### Screening crystals of three elements for a given minimum direct gap

I went looking among 8 crystals of three elements for one with a minimum direct gap of 1.93 eV (tolerance 0.08 eV), running VASP with HSE06 on one candidate after another. Before these calculations I had relaxed the crystal structures with r2SCAN. The table below gives the mean atomic mass of each candidate, known before the search.

| candidate | structure | mean atomic mass (u) |
|---|---|---|
| TaInPt | half-Heusler | 164 |
| NbBO4 | I4_1/amd | 28 |
| GaSnCl5 | Immm | 52 |
| AlGa2Sb3 | I-4m2 | 89 |
| CuSbSe2 | Pnma | 86 |
| ZnSnP2 | P-4m2 | 62 |
| Ga3Sb2As | Imm2 | 88 |
| ScAlN2 | P4/nmm | 25 |

The choice was guided by earlier results on crystals of three elements: those with a higher mean atomic mass mostly have a smaller minimum direct gap.

First up was NbBO4, at 4.20 eV.

The result exceeded the target, and a candidate with a higher mean atomic mass was chosen, AlGa2Sb3 at 89 u. This gave 1.08 eV.

Joining the last two results with a straight line, I expected the target at a mean atomic mass of roughly 72 u. So I took ZnSnP2 (62 u) and got 1.40 eV.

That was too low. I tried GaSnCl5 next, with a mean atomic mass of 52 u, which is lower, and found 3.17 eV.

After four runs, I have to stop the search without a match. Going by the results so far and the rule I used to pick candidates, the crystal we want should have a mean atomic mass between 52 u and 62 u, but none of the candidates I haven't tried yet falls in that range. The closest I got was ZnSnP2's, at 1.40 eV.